### Identifying a crystal with a specified density among crystals of space group Pnma

Calculations with PBE in Quantum ESPRESSO were used to find which of 16 crystals of space group Pnma has a density of 2.854 g/cm³, within 0.300 g/cm³. We calculated one candidate at a time.

The candidates and their known mean atomic mass are listed below.

```
candidate	mean atomic mass (u)
ZrP2	51.06
Sc2PbS4	60.76
ZrNbP	71.70
CaF2	26.02
NiGe	65.66
CoMoSi	60.99
MgCO3	16.86
Co2Ge	63.50
TiNiGe	59.73
PtGe	133.86
SrSnO3	50.87
PdSi	67.25
PdGe	89.53
KBaI3	111.43
Li2HIO	31.56
LiMnPO4	22.41
```

In earlier results for crystals of space group Pnma, crystals whose mean atomic mass is higher mostly have a higher density. We rely on this trend when selecting candidates.

Co2Ge was calculated first and gave a density of 9.098 g/cm³. To lower the result, the next candidate needed a lower mean atomic mass. MgCO3, with 16.86 u, gave 2.805 g/cm³. It is therefore the crystal that was looked for. The search required two runs.